Finding a crystal with a target mean nearest-neighbour distance among crystals that contain nitrogen

The task: find, among 9 crystals that contain nitrogen, a crystal whose mean nearest-neighbour distance comes within 0.020 Å of 1.987 Å. MACE 0.3.16 computes one candidate after the other with MACE-MPA-0. The search can draw on the mean atomic mass, known for all candidates and listed below.

| candidate | structure | mean atomic mass (u) |
|---|---|---|
| LiNbN2 | R-3m | 31.96 |
| GaIn2N3 | P-3m1 | 56.90 |
| AlB3N4 | P6_3mc | 14.43 |
| Zr3Si3N8 | R-3m | 33.57 |
| ZrSi2Ge3N8 | Pm | 34.10 |
| Sc2Ga2P3N | I4/mmm | 42.04 |
| Zr3HfMo2N6 | P-3m1 | 60.68 |
| HfV2CN2 | P3m1 | 53.40 |
| YSc2Ga3N6 | Cm | 39.34 |

Earlier data on crystals that contain nitrogen suggest that the mean atomic mass and the mean nearest-neighbour distance rise together: a higher mean atomic mass mostly comes with a larger mean nearest-neighbour distance. The choice of candidates follows this.

AlB3N4 goes first, with a mean nearest-neighbour distance of 1.620 Å. That is too low, so we pick a crystal with a higher mean atomic mass: YSc2Ga3N6, with 39.34 u. It gives 2.046 Å. The last two results, joined by a straight line, suggest a mean atomic mass of about 35.89 u. Among those left, ZrSi2Ge3N8 (34.10 u) fits best. Its result is 1.803 Å. For a crystal that meets the target of 1.987 Å, the results and the search rule call for a mean atomic mass from 34.10 u to 39.34 u. That is where the search stops, because no untried candidate falls in the range. The closest value so far, 2.046 Å, belongs to YSc2Ga3N6.